## Searching crystals that contain indium for a chosen volume per atom

The task is to find which of 8 crystals that contain indium has a volume per atom of 22.950 Å³, to within 0.800 Å³. Calculations with r2SCAN in the unnamed code give the volume per atom of one candidate at a time. Each candidate's mean atomic mass is known in advance, as the following table shows.

| candidate | structure | mean atomic mass (u) |
|---|---|---|
| ScGaInN3 | C2/c | 45 |
| Al6GaInAs8 | Imm2 | 59 |
| Mg2AlIn | P2/m | 48 |
| Sc3In2N5 | R-3m | 43 |
| GaIn4Bi3As2 | I-4m2 | 131 |
| InTlS2 | I222 | 96 |
| InAgAsCl | P3m1 | 83 |
| GaIn2Sb2As | P3m1 | 103 |

The search draws on a trend among crystals that contain indium: in earlier results, those with a higher mean atomic mass mostly show a larger volume per atom.

A calculation for GaIn2Sb2As, the first candidate, yields 30.883 Å³. To bring the result down, the next candidate is Al6GaInAs8, whose mean atomic mass of 59 u is lower. It gives 23.508 Å³. At 23.508 Å³, Al6GaInAs8 lies close enough to 22.950 Å³, and two runs complete the search.